Screening crystals of two elements for a target volume per atom

Here the question is which of 13 crystals of two elements reaches a volume per atom of 18.38 Å³, give or take 0.80 Å³. The volume per atom is computed for one candidate at a time, with PBE in VASP. For all candidates, the mean atomic mass is known in advance:

| candidate | mean atomic mass (u) |
|---|---|
| YMo3 (P6_3/mmc) | 94 |
| SnF3 (P6/mmm) | 44 |
| Ti2Cl (P4/mmm) | 44 |
| CuSi3 (Cu3Au type) | 37 |
| LaB (Fd-3m) | 75 |
| Ca3As (Pm-3n) | 49 |
| TaC3 (Cmmm) | 54 |
| BaB (Amm2) | 74 |
| BeSi (P4/mmm) | 19 |
| ZrSi7 (P4/mmm) | 36 |
| Tl2Cl (cubic Laves) | 148 |
| SbSe (rock salt) | 100 |
| Al2C (F-43m) | 22 |

The choice is guided by earlier results for crystals of two elements, in which a higher mean atomic mass mostly goes with a larger volume per atom.

First, Tl2Cl is calculated, with a result of 33.26 Å³. The result is too high. Going to a lower mean atomic mass leads us to BaB (mean atomic mass 74 u), with a result of 25.27 Å³. Because the last result is too high, the next choice is CuSi3, a crystal with a lower mean atomic mass (37 u). It gives 14.04 Å³. From a straight line through the two most recent results, the target corresponds to a mean atomic mass of about 51 u. The closest remaining crystal is Ca3As (49 u), with a result of 30.26 Å³. The value is too high. SnF3, whose mean atomic mass is lower at 44 u, comes next and gives 18.15 Å³. This matches the target of 18.38 Å³ within the tolerance, so this crystal is the one we were looking for, found after five runs.